The task is to find the strain along [100] under uniaxial stress at which SiGe (Ama2) has a transverse strain of -0.322 %, to within 0.030 %. The calculations use LDA in CP2K. Only the following settings are available for runs: -1.6, -0.8, +0.8 and +1.6 %.

We begin at +0.8 % and obtain -0.158 %.

At this stage the value is too high. Physics helps with the next step: a crystal that is stretched in one direction usually shrinks across it. We therefore choose +1.6 %, which gives -0.317 %. Since this is within the tolerance, the search is finished after two runs.